This search targets a minimum direct gap of 2.687 eV, within 0.010 eV, for BaSrHfTiO6 (Pmm2). The variable is the biaxial strain in the (001) plane, and LDA calculations in VASP supply each value. We restrict the runs to -4.5, -3, -1.5 and 0 %, and no intermediate settings are computed.

We begin at -4.5 % and obtain 2.772 eV.
With the first run at the edge of the range and its value too high, every remaining candidate lies on one side. The search turns to -3 % and obtains 2.689 eV.
This meets the target of 2.687 eV within the tolerance, so no further runs are needed.